## Adjusting pressure to bring AgSiB (P6_3/mmc) to a target volume per atom

Aim of these runs: find the pressure at which the volume per atom of AgSiB (P6_3/mmc) comes to 12.7 Å³ within 0.1 Å³. Method: PBEsol, program: Quantum ESPRESSO. I can only run the calculations at 0, 2.5, 5, 7.5 and 10 GPa.

First run at 0 GPa: 13.7 Å³. The last result is too high, and pressure lowers the volume per atom. I therefore chose 5 GPa as the next setting. Result: 13.2 Å³. The linear estimate from the last two runs is about 10.0 GPa. Nearest setting available: 10 GPa. Result: 12.7 Å³. That is within the tolerance, so I stop here after three runs.

Below is each run from the steps above, kept in the order I carried them out.

| pressure (GPa) | volume per atom (Å³) |
|---|---|
| 0 | 13.7 |
| 5 | 13.2 |
| 10 | 12.7 |